### Finding the pressure at which BP (wurtzite) reaches a target mean nearest-neighbour distance

We search for the pressure at which the mean nearest-neighbour distance of BP (wurtzite) equals 1.9515 Å within 0.0010 Å, using PBEsol in Quantum ESPRESSO. Runs can only be done at 0, 2, 4 and 8 GPa. Nothing in between is available.

At 4 GPa, the first calculation yields 1.9377 Å.

We know that pressure usually brings the atoms closer together. With the value so far too low, the next setting to try is 2 GPa. It gives 1.9448 Å.

From a linear estimate through the last two points, the target lies near 0.1 GPa. The closest available setting, 0 GPa, yields 1.9522 Å.

This lies within the tolerance, and the search ends.

The following table summarizes every run so far, in chronological order.

| pressure (GPa) | mean nearest-neighbour distance (Å) |
|---|---|
| 4 | 1.9377 |
| 2 | 1.9448 |
| 0 | 1.9522 |